Which of the crystals that contain carbon has the band gap we want?

There are 10 crystals that contain carbon to choose from, and the target is a band gap of 5.18 eV, within 0.30 eV. Each candidate gets its own HSE06@PBE calculation in GPAW. The atoms sit where a prior relaxation with PBEsol placed them.

Already on hand for all candidates is the mean atomic mass, given below.

| candidate | mean atomic mass (u) |
|---|---|
| Cs2PtC2 (P-3m1) | 97.0 |
| SiSnC2O8 (Imm2) | 24.9 |
| Ga3InC6N12 (R3) | 25.6 |
| Pt2GeCO2 (Pc) | 84.5 |
| NaCNO (R3m) | 16.3 |
| Si2CN4 (Aea2) | 17.7 |
| SiC2O6 (C222) | 16.5 |
| ZnSiCS (P3m1) | 34.4 |
| CO2 (P6_422) | 14.7 |
| BaC2 (C2/m) | 53.8 |

Among crystals that contain carbon, a higher mean atomic mass has mostly gone together with a smaller band gap in earlier results, and that pattern guides the search. A calculation for NaCNO opens the search and yields 5.88 eV. Since the value is above the target, SiSnC2O8 follows, its mean atomic mass of 24.9 u being higher. It returns 4.22 eV. A straight line through the last two results puts the target at a mean atomic mass of about 19.9 u. Of the candidates left, Si2CN4 comes nearest (17.7 u), and it gives 5.75 eV. After three runs, the search ends without a match. Judging by the results so far and the rule that steered the search, the crystal being sought should have a mean atomic mass between 17.7 u and 24.9 u, yet none of the untried candidates falls in that range. The nearest result came from Si2CN4, at 5.75 eV.